Data for crystals of 5 elements: locating a given Debye temperature

Which of 12 crystals of 5 elements has a Debye temperature of 481.1 K, within 10.0 K? To answer this, the Debye temperature is calculated for one candidate at a time with MACE-MPA-0 in MACE.

Previous calculations give the volume per atom for each of the candidates. These values are set out in the table that follows.

| candidate | volume per atom (Å³) |
|---|---|
| ScAlGaBiO6 (R3) | 11.3 |
| BaSrCuTeO2 (P4/mmm) | 21.1 |
| CdCu2SiTe3Se (Cm) | 27.5 |
| TiNbSiGeO8 (I-4m2) | 10.9 |
| Na4MgZnSi2O8 (P1) | 13.2 |
| AlGaInAsP2 (Cm) | 23.5 |
| CsRbNa4B2O6 (Pmm2) | 14.7 |
| LiCdAgSiS4 (I-4) | 22.0 |
| NiPdIr2Si3Ge (Pm) | 14.4 |
| Ca4AlGa3Si4H4 (P3m1) | 17.0 |
| MgZnCd2Te2Se2 (P1) | 30.8 |
| Cd2GeSnAsP3 (Pm) | 25.9 |

In earlier results for crystals of 5 elements, a lower Debye temperature was mostly found where the volume per atom was larger. This relation, limited to crystals of 5 elements, is used to select candidates. The search starts with Cd2GeSnAsP3, which gives 199.5 K. The result is below the target, which points to a crystal with a smaller volume per atom. ScAlGaBiO6, whose volume per atom is 11.3 Å³, gives 475.0 K. This is the crystal sought, as its value is close enough to 481.1 K.